## Comparing crystals with the zinc-blende structure against a target cohesive energy

This brief searches 9 crystals with the zinc-blende structure for one whose cohesive energy is 3.84 eV/atom, to within 0.07 eV/atom. Each candidate is calculated in turn with r2SCAN, using VASP. The crystal structures had been relaxed with AFQMC before these calculations.

The table below lists the mean atomic mass of each candidate, which is already known.

```
candidate	mean atomic mass (u)
GaSb	96
BeTe	68
AlN	20
ZnS	49
BAs	43
AlAs	51
InP	73
BeSe	44
CdTe	120
```

Earlier results for crystals with the zinc-blende structure show that those with a higher mean atomic mass mostly have a lower cohesive energy. This guides the choice of candidates.

For BAs, the first candidate, the calculated cohesive energy is 4.63 eV/atom. Too high. A higher mean atomic mass should help, so InP (73 u) comes next and yields 3.28 eV/atom. Next comes BeTe, whose mean atomic mass of 68 u is closest to the linear estimate of 61 u. Its result is 3.52 eV/atom. Since the value is too low, we turn to AlAs, with a lower mean atomic mass of 51 u. The result is 3.86 eV/atom. That matches the target of 3.84 eV/atom, so this is the crystal that was sought.